The following question is considered: which of 11 barium-doped crystals has a change in volume per atom of 4.06 %, within 0.20 %? The change in volume per atom is obtained with PBE in VASP 6.6.1, one candidate after another. For each candidate, the distance to the site's neighbours has already been calculated. The values are given below.

| candidate | crystal structure | defect | mean distance to neighbours (Å) |
|---|---|---|---|
| Rb2CaSnCl6 | R3 | Ba-doped, cell of 30 atoms | 3.1946 |
| LuSc2N3 | Immm | Ba-doped, cell of 30 atoms | 2.5436 |
| K2CaC2O6 | R-3m | Ba-doped, cell of 44 atoms | 2.9473 |
| Sr2ZrSnO6 | I4/m | Ba-doped, cell of 30 atoms | 2.8270 |
| SrHfO3 | Imma | Ba-doped, cell of 30 atoms | 2.7731 |
| Sr2HfO4 | Pbam | Ba-doped, cell of 28 atoms | 2.7032 |
| LaNdH6 | R-3m | Ba-doped, cell of 32 atoms | 2.5593 |
| Rb | bcc | Ba-doped, cell of 32 atoms | 4.8676 |
| Sr2LaFeO6 | R-3 | Ba-doped, cell of 30 atoms | 2.8324 |
| Sr2TiRuO6 | P4/mmm | Ba-doped, cell of 40 atoms | 2.8350 |
| K | bcc | Ba-doped, cell of 32 atoms | 4.6144 |

Among barium-doped crystals, earlier results indicate that the change in volume per atom is mostly smaller where the distance to the site's neighbours is larger. The candidates are selected with this in mind.

The first candidate is Ba-doped Sr2HfO4, for which a change in volume per atom of 1.91 % is obtained. This result is too low, so a crystal with a smaller distance to the site's neighbours is taken next: Ba-doped LuSc2N3, with a distance to the site's neighbours of 2.5436 Å. It gives 4.24 %. This crystal meets the target of 4.06 % within the tolerance and is thus the one that was sought. The search required two runs.